# The strain along [001] under uniaxial stress at which Sb2O3 (Pccn) attains a chosen volume per atom

The aim here is to find the strain along [001] under uniaxial stress at which Sb2O3 (Pccn) has a volume per atom of 16.02 Å³ to within 0.01 Å³. We address this with PBEsol in VASP. Runs are available at -2.25, -1.5, -0.75 and 0 % and at no other settings.

A first run at 0 % returns 16.18 Å³. The value so far is too high. Since stretching a crystal usually gives it more volume, the next run moved to -0.75 %, which gave 16.10 Å³.

Following a straight line through the two most recent runs, we expect the target around -1.50 %. At -1.5 %, the nearest available setting, we obtain 16.03 Å³. This is within the tolerance of the target value, so the search ends here after three runs.